Here the Grüneisen parameter of Pd (fcc) should come out at 2.164, within 0.004. The unknown is the pressure. We search for it with PBEsol runs in VASP. Calculations can be run at 0, 2, 4, 6 and 8 GPa, and at no other setting.

To begin, we take 0 GPa. This yields 2.216. Starting at an extreme setting gave a value that was too high. Only one direction is now open. The next run uses 4 GPa and returns 2.172. That step went the right way but not far enough. We go further, to 6 GPa. This gives 2.150. The search ends without a match. Results for the neighbouring settings 4 GPa and 6 GPa bracket 2.164, but neither is close enough. We keep 4 GPa, which gives 2.172. A straight line between them meets the target near 4.7 GPa.

The following table gathers the runs just described. The order is that in which they were made.

```
pressure (GPa)  Grüneisen parameter at 300 K
0                                      2.216
4                                      2.172
6                                      2.150
```